Question: which of 14 crystals that contain nitrogen has a minimum direct gap of 3.488 eV, within 0.100 eV? The minimum direct gap is calculated with r2SCAN in GPAW, one candidate at a time. Before these calculations, all structures had been relaxed with PBE.

Candidates and their known mean atomic mass:

\begin{tabular}{lrr}
\hline
candidate & structure & mean atomic mass (u) \\
\hline
Al5GaN6 & Cm & 24.1 \\
ScAl3N4 & P3m1 & 22.7 \\
AlB3N4 & P-43m & 14.4 \\
ScInN2 & R-3m & 46.9 \\
ZnGeN2 & P2\_1/c & 41.5 \\
HfSi2Ge3N8 & Pm & 40.3 \\
ScAlGaN3 & Imm2 & 30.6 \\
InAlN2 & P4/mmm & 42.5 \\
Ge2SnN4 & R3m & 45.7 \\
GaN & wurtzite & 41.9 \\
Y3Al3In2N8 & Pm & 43.1 \\
GaAl3N4 & Pm & 25.8 \\
Ge2N2O & Cmc2\_1 & 37.9 \\
Ge2SiN4 & R3m & 32.8 \\
\hline
\end{tabular}

For crystals that contain nitrogen, earlier results indicate that the minimum direct gap is mostly smaller where the mean atomic mass is higher. The search uses this to decide which candidate to try.

The first candidate is InAlN2. Its minimum direct gap is 2.731 eV.

That is too low. So the next candidate has a lower mean atomic mass: Ge2SiN4, with 32.8 u. It gives 2.339 eV.

For Ge2SiN4, the value moved the wrong way. The mean atomic mass is not the only factor. The search goes on. Since the last result fell short of the target, ScAl3N4 was tried next, as its mean atomic mass of 22.7 u was lower. It gave 3.419 eV.

This is the one that was looked for, with the target of 3.488 eV met.